### Pressure that gives SrHfBi2Sb4 (P4/mmm) the wanted lattice parameter a

For SrHfBi2Sb4 (P4/mmm), the lattice parameter a depends on the pressure. This search finds the pressure that gives a lattice parameter a of 5.124 Å, within 0.005 Å. The calculations are done with PBEsol in VASP. The available settings are limited to 0, 1, 2, 3 and 4 GPa.

The starting setting is 4 GPa. The calculated value there is 5.075 Å.

The current value is too low. It is known that pressure usually shortens the lattice parameters. The search therefore moves to 3 GPa, which gives 5.097 Å.

The linear estimate through the two latest points is 1.8 GPa. Rounded to an available setting, this is 2 GPa. The calculation there gives 5.121 Å.

This value lies within the tolerance. The search is complete after three runs.